**Selecting, from crystals that contain cadmium, a crystal of given maximum atomic spin moment**

The aim is to identify which of 9 crystals that contain cadmium has a maximum atomic spin moment of 3.744 μB, to within 0.030 μB. The maximum atomic spin moment is calculated with PBE in GPAW, one candidate at a time.

The volume per atom of each candidate is known from earlier calculations and is listed in the following table.

```
candidate          volume per atom (Å³)
CrCdTe2 (R3m)                      33.0
Mn2Cd4Te3Se3 (Pm)                  31.2
MnCd4Te5 (Imm2)                    34.9
MnCdTe2 (P4/mmm)                   26.6
Mn2ZnCdSe4 (Pm)                    25.6
MnCdTe2 (P-3m1)                    26.6
Mn5CdSe6 (C2/m)                    20.3
Mn5CdS6 (C2/m)                     17.6
CdCoO2 (R3m)                       14.2
```

Earlier results for crystals that contain cadmium show that those with a larger volume per atom mostly also have a larger maximum atomic spin moment. This tendency guides the choice of candidates here. For Mn5CdSe6, the first crystal considered, the maximum atomic spin moment comes out as 4.065 μB. The result is above the target, which points to a crystal with a smaller volume per atom. For Mn5CdS6, with a volume per atom of 17.6 Å³, the value obtained is 4.032 μB. This value is too high, so a crystal with a smaller volume per atom is considered next: CdCoO2, whose volume per atom is 14.2 Å³. It gives 2.484 μB. The search ends here without success. On the basis of the results so far and the rule that directed the search, the wanted crystal would have a volume per atom between 14.2 Å³ and 17.6 Å³. Among the candidates not yet tried, none lies in this interval. The closest value reached was Mn5CdS6's, 4.032 μB.